The pressure at which the mean nearest-neighbour distance of Si5C3 (Pm) reaches 1.8169 Å, within 0.0020 Å, is sought by calculations with r2SCAN in VASP 6.6.1. Calculations are available for 0, 3, 6 and 12 GPa only.

The search is started at 0 GPa, which gives 1.8495 Å.

The result is too high, and pressure usually brings the atoms closer together. The next setting is therefore 3 GPa, for which 1.8405 Å is obtained.

From the last two runs, a straight line suggests about 10.9 GPa. The closest setting available is 12 GPa, which yields 1.8170 Å.

With this, the tolerance is satisfied. In total, three runs were made.